Picking one of the crystals of space group P4/mmm by its Debye temperature

Out of 9 crystals of space group P4/mmm, I wanted one whose Debye temperature came to 551.04 K within 10.00 K. I ran PBEsol calculations in VASP 6.6.1, one candidate after another.

Here is the mean atomic mass for each candidate, which was known beforehand.

```json
[
  {"candidate": "GeSnS2", "mean atomic mass (u)": 63.86},
  {"candidate": "HgCdSe2", "mean atomic mass (u)": 117.74},
  {"candidate": "HfVN2", "mean atomic mass (u)": 64.36},
  {"candidate": "CaCuO2", "mean atomic mass (u)": 33.91},
  {"candidate": "KLaZr2O6", "mean atomic mass (u)": 45.64},
  {"candidate": "Pb4Te3Se", "mean atomic mass (u)": 161.32},
  {"candidate": "AlFe3Co2", "mean atomic mass (u)": 52.06},
  {"candidate": "HfGeN2", "mean atomic mass (u)": 69.78},
  {"candidate": "TaW2Mo", "mean atomic mass (u)": 161.15}
]
```

I relied on a trend seen in earlier results for crystals of space group P4/mmm: a higher mean atomic mass mostly came with a lower Debye temperature.

I started with TaW2Mo, which gave 364.48 K.

The result fell short, so the next pick was HgCdSe2, which has a lower mean atomic mass (117.74 u). That gave 208.13 K.

The step to HgCdSe2 led away from the target, against expectation, so the mean atomic mass did not tell the whole story. The search continued. Since the value was too low, I went for CaCuO2, with a lower mean atomic mass of 33.91 u. It came out at 556.81 K.

With this crystal inside the tolerance, the search was complete after three runs.